Task: among 16 films with (0001) faces, find one with an ionisation energy of 9.768 eV ± 0.100 eV. Each candidate is calculated separately with HSE06@PBE in GPAW. The calculations use structures relaxed previously with PBE. For every candidate, the band gap is already available from previous calculations and is listed below.

\begin{tabular}{lrrr}
\hline
candidate & crystal structure & film & band gap (eV) \\
\hline
GaP(0001) & R-3m & 6.4 Å & 2.51 \\
In2Rh4S9(0001) & – & 8 Å, In at the surface & 2.01 \\
Ge3N4(0001) & – & 8 Å, N at the surface & 1.86 \\
MgSnO3(0001) & R-3 & 19.0 Å & 4.33 \\
In2S3(0001) & R-3c & 6.0 Å & 2.13 \\
Rh2O3(0001) & R-3c & 9.3 Å & 1.65 \\
SiO2(0001) & P3\_221 & 11.0 Å & 5.54 \\
Ga2O3(0001) & R-3c & 9.1 Å & 4.27 \\
Si(0001) & P6\_3/mmc & 6.4 Å, H-capped & 1.85 \\
Si2SeO3(0001) & – & 7 Å, Se at the surface & 3.45 \\
AlGaO3(0001) & R-3 & 8.9 Å & 5.23 \\
Mg3Zn2O5(0001) & – & 11 Å, Zn at the surface & 3.63 \\
SrCd2P2(0001) & P-3m1 & 22.0 Å & 1.38 \\
Al5In2N7(0001) & – & 15 Å, In at the surface & 1.05 \\
Ga3InO6(0001) & – & 9 Å, In at the surface & 3.26 \\
MgGeO3(0001) & R-3 & 13.9 Å & 5.33 \\
\hline
\end{tabular}

In earlier results for films with (0001) faces, band gaps and ionisation energies mostly rise together: a larger band gap, a higher ionisation energy. The selection follows this trend. Starting with SrCd2P2(0001), the ionisation energy comes out at 4.628 eV. Below the target. Next is SiO2(0001), whose band gap is larger at 5.54 eV, with a result of 9.764 eV. Done: SiO2(0001), with 9.764 eV.